For Si7GeSn2 (Imm2), the mean nearest-neighbour distance is to reach 2.4124 Å, within 0.0007 Å. The shear strain between [001] and [100] needed for this is found with PBEsol calculations in VASP. Values can be obtained at 0, +1.5, +3 and +4.5 %, but not in between.

A first run is made at 0 %. The result is 2.4213 Å. Too high a result at the end of the range leaves only one direction open. The first run gave such a result. The next run therefore uses +3 %. It yields 2.4122 Å. The result is close enough to the target. The search took two runs.